The question is which of 11 crystals of three elements has a minimum direct gap of 1.108 eV, within 0.100 eV. We calculate the minimum direct gap one candidate at a time, with r2SCAN in GPAW 26.7.0. The mean atomic mass is already known for each candidate, as listed below.

| candidate | mean atomic mass (u) |
|---|---|
| CrMoO6 (Amm2) | 30.49 |
| Zn4TeSe3 (P3m1) | 78.25 |
| K2HgO2 (I4/mmm) | 62.16 |
| GePb3Se4 (P4/mmm) | 126.26 |
| ScTaO4 (I4_1md) | 48.32 |
| AlIn3P4 (P-43m) | 61.92 |
| ZnHgS2 (R3m) | 82.52 |
| MgHg4S5 (I-4) | 98.70 |
| MoPb2O5 (C2/m) | 73.79 |
| Al2SiO5 (Pnnm) | 20.26 |
| NaLi2P (Heusler) | 16.96 |

In earlier results for crystals of three elements, the mean atomic mass and the minimum direct gap mostly move in opposite directions: a higher mean atomic mass tends to come with a smaller minimum direct gap. This informs which candidate we take. The search begins with MgHg4S5, whose minimum direct gap turns out to be 0.649 eV. The value falls short, so we go to ZnHgS2, whose mean atomic mass of 82.52 u is lower. We obtain 0.825 eV. Treating the last two results as lying on a straight line, we expect the target near a mean atomic mass of 56.50 u. We take AlIn3P4, whose mean atomic mass of 61.92 u is closest, and get 1.686 eV. If we draw a straight line through the last two results, the target falls at a mean atomic mass of roughly 75.75 u. The closest candidate left is MoPb2O5, at 73.79 u, which yields 3.259 eV. The result for MoPb2O5 went against the rule of thumb, away from the target. This shows the mean atomic mass is not the whole story, and the search continues. We are above the target, so we move to a higher mean atomic mass and take Zn4TeSe3 (78.25 u). The result is 1.049 eV. So this is the crystal in question, and no further candidates need to be checked.